### Which biaxial strain in the (001) plane gives WO3 (ReO3 type) the maximum zone-centre phonon frequency without LO shift we want

Here's the question. At what biaxial strain in the (001) plane does the maximum zone-centre phonon frequency without LO shift of WO3 (ReO3 type) reach 584.51 cm⁻¹, within 2.00 cm⁻¹? We answer it with PBE calculations in SIESTA. The choices are -1, -0.5, 0, +0.5 and +1 %. Those are the only settings we can run.

The first run is at 0 %, and it gives 564.28 cm⁻¹. We're below the target. Which way to move? One run can't say. So we try +0.5 %, and get 562.47 cm⁻¹.

That step went the wrong way. So we go to the other side, to -1 %. That gives 609.23 cm⁻¹. Now we've bracketed it. The answer is somewhere between -1 % and 0 %. Next run: -0.5 %. Result: 585.47 cm⁻¹. Close enough to 584.51 cm⁻¹. We can stop.